## Biaxial strain in the (001) plane and the density of Sc2TaVO8 (I-4): locating a target value

The task is to find the biaxial strain in the (001) plane at which Sc2TaVO8 (I-4) has a density of 5.71 g/cm³. A deviation of 0.02 g/cm³ is allowed. Each run is a calculation with r2SCAN, done in the unnamed plane-wave code. A calculation is possible at -1.5, 0, +1.5 and +3 %, but at no other setting.

The first setting is 0 %. The value there is 5.82 g/cm³. The value so far is too high. We know that stretching a crystal usually lowers its density. So the next setting is +3 %, on the side this points to. It gives 5.61 g/cm³. A linear estimate from the last two runs gives about +1.6 %. The nearest available setting is +1.5 %. There we get 5.71 g/cm³. The result lies within the tolerance. We are done after three runs.